### Finding a crystal with a target isotopically pure lattice thermal conductivity at 300 K among crystals with the wurtzite structure

Among 9 crystals with the wurtzite structure, we look for an isotopically pure lattice thermal conductivity at 300 K of 26.21 W/(m K) within 3.00 W/(m K), calculating one candidate after another with PET-OMAD-S in UPET.

For each candidate, the transverse speed of sound is known from earlier calculations and is shown below.

```json
[
  {"candidate": "MgSe", "transverse speed of sound (km/s)": 1.9},
  {"candidate": "ZnTe", "transverse speed of sound (km/s)": 2.0},
  {"candidate": "BeTe", "transverse speed of sound (km/s)": 2.8},
  {"candidate": "AlP", "transverse speed of sound (km/s)": 4.1},
  {"candidate": "CdS", "transverse speed of sound (km/s)": 1.9},
  {"candidate": "CdSe", "transverse speed of sound (km/s)": 1.6},
  {"candidate": "GaAs", "transverse speed of sound (km/s)": 2.6},
  {"candidate": "AlAs", "transverse speed of sound (km/s)": 3.1},
  {"candidate": "CdTe", "transverse speed of sound (km/s)": 1.5}
]
```

Earlier results for crystals with the wurtzite structure show that those with a higher transverse speed of sound mostly have a higher isotopically pure lattice thermal conductivity at 300 K. This guides the choice of candidates. First, AlAs: the result is 57.15 W/(m K). Too high. The next choice is GaAs, whose transverse speed of sound of 2.6 km/s is lower, and its result is 27.52 W/(m K). This is within the tolerance, so this crystal is the one sought.